Choosing the pressure that gives Ti3Nb2V2N7 (R3m) a target density

We search for the pressure that gives Ti3Nb2V2N7 (R3m) a density of 6.63 g/cm³ within 0.02 g/cm³. The density is calculated with SevenNet-l3i5 in SevenNet 0.13.0. Only the settings 0, 5, 10 and 20 GPa are available for calculation.

At 0 GPa, the first run yields 6.44 g/cm³. The search has so far given a value that is too low. We used the fact that pressure raises the density to choose the next setting. That setting is 5 GPa. The result is 6.53 g/cm³. Drawing a straight line through the last two runs gives about 10.6 GPa. At 10 GPa, the nearest available setting, the result is 6.62 g/cm³. The target is met within the tolerance. The search ends with this run.